Screening of crystals that contain indium for a specified volume per atom

Which of 12 crystals that contain indium comes to a volume per atom of 17.884 Å³, within 0.700 Å³, was determined through successive PET-MAD-S 1.6 calculations in UPET, one candidate per run.

The following table lists the candidates with their previously known mean atomic masses.

| candidate | structure | mean atomic mass (u) |
|---|---|---|
| Sc3InN4 | C2/m | 38.21 |
| GaIn2AsN2 | Imm2 | 67.05 |
| In5As3P2 | C2 | 86.08 |
| Ba2TaInO6 | P4/mmm | 66.64 |
| In2SbN | R3m | 91.35 |
| Ga3InN4 | I-42m | 47.50 |
| NaInF4 | R-3m | 35.63 |
| Zn2Al3InO8 | R-3m | 32.47 |
| GaIn2Sb2P | I-4m2 | 95.64 |
| InPd2As | Pmn2_1 | 100.65 |
| GaInBiP | P3m1 | 106.12 |
| AlIn5As4P2 | Pm | 80.23 |

For crystals that contain indium, earlier calculations indicate that the volume per atom is mostly larger where the mean atomic mass is higher. The search made use of this.

A calculation for NaInF4, the first candidate, yields 12.688 Å³. The result lies below the target, and the search moves to a higher mean atomic mass. For Ga3InN4 (47.50 u) the calculation yields 12.328 Å³. The result for Ga3InN4 moved away from the target, contrary to the rule of thumb, which shows that the mean atomic mass is not the only factor. Since the value falls short of the target, the next candidate is GaIn2AsN2, whose mean atomic mass is higher at 67.05 u. Its result is 17.514 Å³. Its result meets the target of 17.884 Å³ within the tolerance, which identifies it as the crystal sought.